This section determines the thickness of a film with (11-20) faces at which AlBN2 (P3m1) attains a minimum direct gap of 1.970 eV, with a tolerance of 0.040 eV. All runs use PBE in Quantum ESPRESSO. The available runs are limited to 4.3, 5.7, 7.2 and 8.6 Å.

At 8.6 Å, the calculation yields 2.691 eV. The opening run sat at one end of the range of settings. Its value is too high. This leaves only the settings on one side. The search continues with 5.7 Å, which yields 2.318 eV.

The direction was right, but the step was too short. At 4.3 Å, further along, the value is 1.974 eV. The tolerance is satisfied. The search therefore ends.